Calculations with PBE in CP2K 2026.2 are used to find out which biaxial strain in the (111) plane brings the volume per atom of Si (diamond) to 20.113 Å³, to within 0.070 Å³. Only a fixed set of settings is available for the runs, namely -2, -1, 0, +1 and +2 %.

A first run is made at +2 %, and it gives 21.079 Å³. Because stretching a crystal usually gives it more volume, and the value at this point is too high, it makes sense to move to +1 %. This run gave 20.738 Å³. A straight line through the last two runs reaches the target at about −0.8 %. The nearest setting available is −1 %, which gives 20.076 Å³. The result is within the tolerance, so the search is complete after three runs.